The pressure at which CaMg3Se4 (Cm) reaches a given lattice parameter a

To find the pressure at which CaMg3Se4 (Cm) has a lattice parameter a of 13.71 Å (within 0.02 Å), calculations were run with HSEsol using VASP 6.6.1. Calculations exist at 0, 1, 2 and 3 GPa. Settings in between were not run.

Starting at 0 GPa, the calculation gives 15.61 Å.

Because pressure usually shortens the lattice parameters, a value that is too high tells us which side to search next. The next setting is 1 GPa, with a result of 13.72 Å.

The result is within the tolerance, so the search stops here.